# Which of the crystals of space group P3m1 has the wanted density?

The search covers 13 crystals of space group P3m1, looking for a density of 12.9 g/cm³ within 0.3 g/cm³. I calculated the density for one candidate at a time, with PET-OMat-S in UPET 0.3.1. What we did know from the start is the mean atomic mass of each crystal:

```
candidate,mean atomic mass (u)
CdSnSeS,86
Mg6TeS5,36
Zr4Hf2B5C,66
MnCoRu2,79
Si14GeC,30
Al6CoNiRu,42
Co3Ni5Si2Ge2,56
Co5Ni4Pd,64
Si4GeSn,51
Zn3Hg3SeS5,86
CoIrMo2,111
YScO3,36
Al2GaN3,28
```

Earlier results for crystals of space group P3m1 show that those with a higher mean atomic mass mostly have a higher density. That gives a sensible way to choose which candidate to try. The search begins with Si4GeSn. Its density is 3.6 g/cm³. This is less than the target, which points toward a higher mean atomic mass. CoIrMo2, with 111 u, gives 12.8 g/cm³. That is close enough to 12.9 g/cm³, so the search stops with this crystal.